# Work function screening of films that contain germanium

Goal: pick, from 13 films that contain germanium, a crystal with a work function of 4.015 eV within 0.090 eV. The work function comes from PBEsol runs in GPAW 26.7.0, one candidate at a time. We already know the mean nearest-neighbour distance of each candidate from earlier calculations, listed here.

| candidate | crystal structure | film | mean nearest-neighbour distance (Å) |
|---|---|---|---|
| ZrGe2(010) | Cmcm | 7.4 Å | 2.7106 |
| Ti2Si3Ge(001) | P2/c | 6.4 Å | 2.5423 |
| Li2ZnGe(110) | F-43m | 10.8 Å | 2.5743 |
| Fe5Si2Ge3(10-10) | – | 7 Å, Si at the surface | 2.3714 |
| WMoSi3Ge(010) | Amm2 | 6.8 Å | 2.5424 |
| Sr2Ge(010) | Pnma | 10.2 Å | 3.1084 |
| TiSiGe(010) | Fdd2 | 4.3 Å | 2.4871 |
| Si2GeC(11-20) | P6_3mc | 3.4 Å | 1.9270 |
| Ru2SiGe(110) | P4/mmm | 6.3 Å | 2.4940 |
| Cu2GeSe4(101) | I-42m | 9.5 Å | 2.3145 |
| CoPdGe2(001) | P2_1 | 9.7 Å | 2.4080 |
| TiNbSi3Ge(100) | C2 | 6.3 Å | 2.5635 |
| Sr2Ca2SiGe(100) | Pmn2_1 | 4.9 Å | 2.9329 |

Among films that contain germanium, those with a larger mean nearest-neighbour distance mostly have a smaller work function, according to earlier results. We use this to choose the next candidate. First, Li2ZnGe(110) yields 3.350 eV. The result falls short of the target. We move to a smaller mean nearest-neighbour distance and take Fe5Si2Ge3(10-10) (2.3714 Å), which yields 4.732 eV. A straight line through the last two results puts the target at a mean nearest-neighbour distance of about 2.4767 Å. The closest remaining candidate is TiSiGe(010), at 2.4871 Å, and it gives 4.202 eV. The straight line through the two latest results hits the target near a mean nearest-neighbour distance of 2.5279 Å. Ti2Si3Ge(001), at 2.5423 Å, is the nearest remaining choice and returns 4.007 eV. This crystal meets the target of 4.015 eV, so the search ends after four runs.